At which share of S replaced by Se does the ionisation energy of HfS2 (single layer) reach 6.07 eV, within 0.03 eV? We answer this with HSE03 calculations in VASP 6.6.1. All crystal structures had been relaxed with PBE before these calculations. We can only run the calculations at 0, 25, 50, 75 and 100 %.

A first calculation at 100 % returns 5.99 eV.

After a first run at the end of the range that came out too low, only one direction is left. 50 % gives 6.25 eV.

The linear estimate is about 85 %. We use 75 %, the nearest setting, and obtain 6.14 eV.

We found no setting within the tolerance. The target of 6.07 eV lies between the values for 75 % and 100 %. Of these, 75 % is closer, at 6.14 eV. Interpolating between the two gives roughly 87 %.